This section searches 10 films that contain yttrium for one with a density of states near the Fermi level of 0.742 states/eV per atom, within 0.050 states/eV per atom, calculating one candidate at a time with PBEsol in the unnamed plane-wave code.

Known values of mean nearest-neighbour distance, from earlier calculations, are collected in the table below for all candidates.

| candidate | crystal structure | film | mean nearest-neighbour distance (Å) |
|---|---|---|---|
| Y4InAgHg2(11-20) | R-3m | 10.3 Å | 3.0801 |
| YScSb(100) | P4/nmm | 4.3 Å | 2.9862 |
| Y2NiCuGe(100) | – | 8 Å, Cu at the surface | 2.5870 |
| YRu2Si2(100) | I4/mmm | 8.3 Å | 2.4866 |
| YMgAg(10-10) | P-62m | 13.1 Å | 2.8746 |
| YMnSi(100) | P4/nmm | 7.8 Å | 2.4797 |
| YRu2P2(100) | I4/mmm | 10.0 Å | 2.4306 |
| Y4HfN5(110) | I4/m | 21.3 Å | 2.2865 |
| YSc(001) | – | 10 Å, Sc at the surface | 3.2554 |
| YGa3Pt(100) | I-4m2 | 4.1 Å | 2.6400 |

For films that contain yttrium, earlier results point to a trend: a larger mean nearest-neighbour distance mostly comes with a higher density of states near the Fermi level. The choice of candidates follows it.

The search begins with Y4HfN5(110), which gives 0.162 states/eV per atom. For Y2NiCuGe(100), chosen for its larger mean nearest-neighbour distance of 2.5870 Å after a result that was too low, the calculation gives 0.817 states/eV per atom. A straight line through the last two results puts the target at a mean nearest-neighbour distance of about 2.5526 Å. Of the candidates left, YRu2Si2(100) comes nearest (2.4866 Å), and it gives 0.707 states/eV per atom. The target of 0.742 states/eV per atom is met within the tolerance by this crystal, and no further candidates are needed.